Target: a formation energy of −1.77 eV/atom ± 0.06 eV/atom, among 10 crystals that contain sodium. Each formation energy is calculated individually with SevenNet-l3i5 in SevenNet 0.13.0. For each candidate, the volume per atom is already known from previous calculations:

| candidate | volume per atom (Å³) |
|---|---|
| Na3CaLuSe4 (P-43m) | 30.666 |
| K2NaLiTa4O12 (Amm2) | 12.935 |
| NaMgSb (P4/nmm) | 27.825 |
| Na6ZnSn2 (C2/m) | 29.058 |
| Na4I2O (I4/mmm) | 25.499 |
| Na4SiGeS4O2 (Cm) | 21.263 |
| NaAu2 (cubic Laves) | 21.031 |
| Na2GeO3 (Cmc2_1) | 14.414 |
| NaSr2AuO4 (P4/mmm) | 15.480 |
| Na5Br4Cl (I4/mmm) | 26.702 |

For crystals that contain sodium, earlier results link a larger volume per atom to a higher formation energy in most cases. This trend guides which candidate is tried next.

The first candidate is Na5Br4Cl, with a formation energy of −1.69 eV/atom.

Since the value is too high, we choose Na4I2O, whose volume per atom is smaller at 25.499 Å³. The result is −1.34 eV/atom.

The result for Na4I2O moved away from the target, against the rule of thumb, so the volume per atom is not all that counts. Since the value is too high, we choose Na4SiGeS4O2, whose volume per atom is smaller at 21.263 Å³. The result is −1.34 eV/atom.

The result is above the target. We move to a smaller volume per atom and try NaSr2AuO4 (15.480 Å³), which gives −1.79 eV/atom.

It is the crystal that was looked for, found after four runs.